Adjusting the biaxial strain in the (0001) plane to give LaGaO3 (R-3c) a chosen minimum direct gap

For LaGaO3 (R-3c), the task is to find the biaxial strain in the (0001) plane at which the minimum direct gap comes to 3.56 eV, give or take 0.04 eV. The runs were done with PBE in FLEUR. Before these calculations, the structures were relaxed with PBEsol, which is a different method from the one used for the values here. Keep in mind that we can only run the calculations at -1.5, -0.75, 0, +0.75 and +1.5 %, so the answer has to be one of those settings.

Starting at -0.75 %, the value is 4.07 eV. This is above the target. With only one point it is not clear in which direction to move, so I tried +0.75 % next, which gives 3.72 eV. From the last two runs, a linear estimate gives about +1.44 %. Taking the nearest available setting, +1.5 %, the result is 3.55 eV. This result is within the tolerance, which ends the search.

Here are the same runs again as a table, in the order they were done.

<table>
<tr><th>strain (%)</th><th>minimum direct gap (eV)</th></tr>
<tr><td>-0.75</td><td>4.07</td></tr>
<tr><td>0.75</td><td>3.72</td></tr>
<tr><td>1.5</td><td>3.55</td></tr>
</table>